Finding the biaxial strain in the (0001) plane that gives Mg4CdTeS4 (R3m) a chosen volume per atom

Task: find the biaxial strain in the (0001) plane that brings the volume per atom of Mg4CdTeS4 (R3m) to 26.04 Å³. The result may deviate by 0.06 Å³. We compute with PBE in VASP. The search is limited to the settings -2, -1, 0, +1 and +2 %.

The first run is at 0 %. It gives 25.46 Å³. The value so far is too low. We know that stretching a crystal usually gives it more volume. The next setting is therefore +1 %. It gives 25.77 Å³. From the last two runs, a straight line gives about +1.9 %. We take +2 %, the nearest setting. It returns 26.07 Å³. The result is close enough to 26.04 Å³. No further run is needed.